Aim: among 15 films with (10-10) faces, find one with an electron affinity of 3.561 eV, within 0.100 eV. Candidates are calculated one by one with LDA in VASP. Crystal structures were relaxed with PBEsol before these calculations. From earlier calculations, the candidates have the following values of band gap.

```
candidate	crystal structure	film	band gap (eV)
MgO(10-10)	wurtzite	11.4 Å	2.833
CdO(10-10)	wurtzite	15.7 Å	0.152
Sn3Te2Se(10-10)	P-3m1	7.6 Å	0.376
Al5GaN6(10-10)	P31m	9.4 Å	2.820
PtTe2(10-10)	CdI2 type	3.5 Å	0.401
HgSe(10-10)	P3_121	13.5 Å	0.841
Sc2Al3GaN6(10-10)	–	9 Å, Sc at the surface	2.095
PbSnS2(10-10)	R-3m	8.3 Å	0.359
MgZnO2(10-10)	R-3m	5.2 Å	0.640
ScAuO2(10-10)	P6_3/mmc	13.9 Å	1.865
Zn2SeS(10-10)	P6_3mc	16.8 Å	1.419
BP(10-10)	wurtzite	5.5 Å	0.857
InN(10-10)	wurtzite	12.3 Å	0.208
CaLiP(10-10)	P-62m	12.0 Å	0.925
Al3GaIn2N6(10-10)	–	9 Å, In at the surface	1.206
```

For films with (10-10) faces, earlier results link a larger band gap with a smaller electron affinity in most cases. That trend steers the choice of candidate.

The first candidate is PtTe2(10-10), with an electron affinity of 4.486 eV.

Above the target, so the search moves to a larger band gap. Al3GaIn2N6(10-10), with 1.206 eV, gives 4.300 eV.

Too high. The next candidate should have a larger band gap, so ScAuO2(10-10) (1.865 eV) is tried. It gives 3.595 eV.

This is the crystal in question, and the search ends.